# The thickness of a film with (100) faces at which RuB2 (Pmmn) reaches a set density of states near the Fermi level

The task is to find the thickness of a film with (100) faces at which the density of states near the Fermi level of RuB2 (Pmmn) reaches 0.277 states/eV per atom, within 0.004 states/eV per atom. Calculations with r2SCAN in GPAW 26.7.0 answer this. Calculations are available only at 4.3, 5.7, 7.1 and 8.6 Å.

At 5.7 Å, the first run gives 0.335 states/eV per atom. The value so far is above the target. The direction of change is not yet known. A second run at 8.6 Å gives 0.277 states/eV per atom. This is within the tolerance. The search ends here.